# Picking one of the crystals that contain oxygen by its band gap

Among 8 crystals that contain oxygen, we looked for one with a band gap of 1.669 eV, within 0.100 eV. The band gap was calculated with PBE in Quantum ESPRESSO 7.5, candidate by candidate. Earlier calculations gave the formation energy of each candidate. The table lists them.

```
candidate  structure  formation energy (eV/atom)
Sr2Ni2O5      P4/mmm                      -1.625
Zr3SiO8         Amm2                      -3.020
HfTiZn2O6       C2/m                      -2.472
Al3In5O12         P1                      -1.986
Ba2CaPbO      P4/mmm                      -1.375
CaPbO2          Pmma                      -1.909
VO         rock salt                      -1.464
Y2O3            C2/m                      -3.546
```

The choice followed earlier results for crystals that contain oxygen. In these, the band gap was mostly smaller where the formation energy was higher.

A first calculation on VO gave a band gap of 0.000 eV. The value fell short, so we moved to a lower formation energy. HfTiZn2O6, at -2.472 eV/atom, gave 2.361 eV. We drew a straight line through the last two results. It reached the target at a formation energy of about -2.177 eV/atom. The closest remaining candidate was Al3In5O12 (-1.986 eV/atom). It gave 1.730 eV. That result lay within the tolerance. This was the crystal looked for, found after three runs.